**Search over pressure for a given c-axis product of resistivity and mean free path of NbSiAs (P4/nmm)**

The aim is to find the pressure at which the c-axis product of resistivity and mean free path of NbSiAs (P4/nmm) reaches 41.367 ×10⁻¹⁶ Ω m², within 0.900 ×10⁻¹⁶ Ω m². This is determined from PBEsol calculations in VASP 6.6.1. The available settings are limited to 0, 2, 4 and 6 GPa.

Starting at 0 GPa, the result is 58.195 ×10⁻¹⁶ Ω m². The first run used the setting at one end of the range. Its value was too high. Only settings on one side are left, so 2 GPa is next. It gives 50.822 ×10⁻¹⁶ Ω m². From a straight line through the two latest points, the target lies at about 4.6 GPa. At 4 GPa, the nearest setting, the result is 47.336 ×10⁻¹⁶ Ω m². Fitting a straight line to the last two results puts the target near 7.4 GPa. The run is made at 6 GPa, the nearest available setting, giving 41.070 ×10⁻¹⁶ Ω m². This meets the target within the tolerance. The search ends after four runs.